Which of 15 crystals of three elements has a minimum direct gap of 2.639 eV, to within 0.200 eV? The minimum direct gap is calculated with r2SCAN in VASP 6.6.1, one candidate at a time. Earlier calculations give the formation energy of each candidate, as listed below.

```
candidate  structure  formation energy (eV/atom)
CdPbSe2       I4/mcm                       -0.57
HfGe5Pb4         I-4                        0.28
KInS2           R-3m                       -1.13
NaMgP         P4/nmm                       -0.77
CaCo2O4         Pmmn                       -1.97
GaBiO3        I4/mcm                       -1.61
MgZn3O4        P-4m2                       -1.97
AlIn2P3           Cc                       -0.49
GaInN2           R3m                       -0.31
Al2Si2O7       Fd-3m                       -2.87
Ga6AsP5         C222                       -0.51
Ga2PbTe4        Cccm                       -0.42
Hf3SnO8         C222                       -3.37
Mg3ZnO4         P3m1                       -2.59
Hg2Pb3S5        C2/m                       -0.41
```

Earlier results for crystals of three elements show that those with a higher formation energy mostly have a smaller minimum direct gap. This guides the choice here, though the rule is drawn from crystals of three elements only.

Starting with Al2Si2O7, the result is 5.161 eV. That is too high, so next comes a crystal with a higher formation energy: KInS2, at -1.13 eV/atom. It gives 2.681 eV. The crystal matches the target of 2.639 eV, so no further crystals need checking.